Goal: the share of Cl replaced by I where Cr2Br3Cl3 (single layer)'s band gap comes to 2.055 eV, within 0.040 eV. Calculations are done with MS2 in GPAW 26.7.0. Runs are possible only at 0, 33.3, 66.7 and 100 %.

First run: 0 %. Result: 2.797 eV.

The first value was too high, and it came from an end setting. Only one direction is open. The next run uses 66.7 % and gives 2.273 eV.

Draw a straight line through the last two results. It meets the target near 94 %. So the next run is at 100 %, which gives 2.081 eV.

The value lies within the tolerance, so we stop.